This search looked among 11 crystals that contain tin for one with a maximum atomic spin moment of 1.00 μB, within 0.20 μB. Candidates were calculated one after another using PBEsol in CP2K. Earlier calculations had already given the volume per atom for every candidate, as shown in the following table.

```
candidate            volume per atom (Å³)
MnCu2SnSe4 (Pmm2)                  23.686
CoAg2SnS4 (I-42m)                  21.973
Li2MnSnS4 (Pc)                     21.945
CdCuSn2O6 (R3)                     12.436
MnAl2ReSn2 (P-4m2)                 18.519
Cu2SnF6 (P-31m)                    13.366
Fe3W3Sn2 (P-6m2)                   15.945
ScMn5Sn2C2 (I4/mmm)                13.731
MnCu2SnSe4 (I-42m)                 23.608
CoAu3Sn4 (P2/m)                    21.467
Co2AuSn (P4/mmm)                   14.404
```

Candidates were chosen using a trend seen in earlier results for crystals that contain tin, where a larger volume per atom mostly came with a larger maximum atomic spin moment.

1. MnCu2SnSe4 (Pmm2) was taken as the first candidate. Its maximum atomic spin moment was 4.44 μB.
2. The value exceeded the target, so the search moved to a smaller volume per atom, taking Co2AuSn (14.404 Å³). It gave 0.78 μB.
3. A linear estimate from the last two results placed the target near a volume per atom of 14.962 Å³. The closest remaining candidate was Fe3W3Sn2, at 15.945 Å³, which gave 2.46 μB.

The search ended without a match. Based on the results obtained and the rule that guided the search, the wanted crystal was expected to have a volume per atom between 14.404 Å³ and 15.945 Å³, but none of the untried candidates fell in that range. The closest result was that of Co2AuSn, at 0.78 μB.